The task is to find, among 13 crystals of three elements, one whose minimum direct gap equals 3.23 eV to within 0.10 eV. Candidates are calculated one after another with TASK, using GPAW 26.7.0. Relaxation of the crystal structures preceded these calculations and was carried out with PBEsol. Each candidate's mean atomic mass is known from the outset and appears in the table below.

| candidate | structure | mean atomic mass (u) |
|---|---|---|
| ZnCdSe2 | R3m | 84 |
| MgZn2S3 | P3m1 | 42 |
| MgZnSe2 | P3m1 | 62 |
| HfGe5N8 | I-4 | 47 |
| Li2TiO3 | Immm | 18 |
| BaTiO3 | P4mm | 47 |
| AlGa5N6 | P3m1 | 38 |
| YInN2 | R-3m | 58 |
| GaBAs2 | R3m | 58 |
| InCuTe2 | I-42d | 108 |
| CaCd2Sb2 | P-3m1 | 102 |
| Al3InN4 | P3m1 | 31 |
| ScGa2N3 | I-4m2 | 38 |

Previous results for crystals of three elements reveal that the mean atomic mass and the minimum direct gap tend to move in opposite directions, those with a higher mean atomic mass mostly having a smaller minimum direct gap. This helps to narrow the search.

The first candidate is GaBAs2, whose minimum direct gap comes out as 0.83 eV. With the value below the target, Al3InN4 is chosen for its lower mean atomic mass of 31 u. Its result is 2.36 eV. Since the value is too low, the next candidate should have a lower mean atomic mass. Li2TiO3, with 18 u, gives 3.23 eV. This is the crystal the search was meant to find, and it took three runs to reach it.